# Picking a crystal by its Young's modulus among crystals that contain tantalum

We are looking among 8 crystals that contain tantalum for one with a Young's modulus of 524.83 GPa, give or take 10.00 GPa. Each candidate is calculated separately with PBE in the unnamed code.

We already have the volume per atom for all candidates from earlier calculations. Here they are.

```
candidate  structure  volume per atom (Å³)
Li2TaNbO6       P4/m                 11.57
HfTa2C3         Immm                 11.60
TaMoC2        P4/mmm                 10.82
ScTaO4          C2/c                 11.31
ZrTa2           Fmmm                 19.64
TaAgO3         Fd-3m                 14.59
TaW3            R-3m                 16.54
Ta4NbC5         C2/m                 11.22
```

For crystals that contain tantalum, earlier results point to a pattern: when the volume per atom is larger, the Young's modulus is mostly lower. We choose candidates with that in mind.

1. Starting with Li2TaNbO6, we get 242.53 GPa.
2. That is too low, so the next pick has a smaller volume per atom: Ta4NbC5, at 11.22 Å³. It gives 526.62 GPa.

That matches the target 524.83 GPa within the tolerance, so this is the crystal we wanted.